At what biaxial strain in the (001) plane does the band gap of Na6AsPSe4S4 (P1) reach 2.13 eV, to within 0.01 eV? We answer this with GLLB-SC calculations in GPAW 26.7.0. The geometries used here come from an earlier relaxation with PBEsol. Calculations are available only at -1, -0.5, 0, +0.5 and +1 %, so the answer has to be one of these settings.

A first calculation at -1 % yields 2.11 eV.

Too low at the outermost setting: the remaining candidates all lie on one side. Moving to 0 %, we obtain 2.16 eV.

A straight line through the last two runs reaches the target at about -0.60 %. The nearest available setting is -0.5 %, which gives 2.13 eV.

This is within the tolerance, so the search ends here.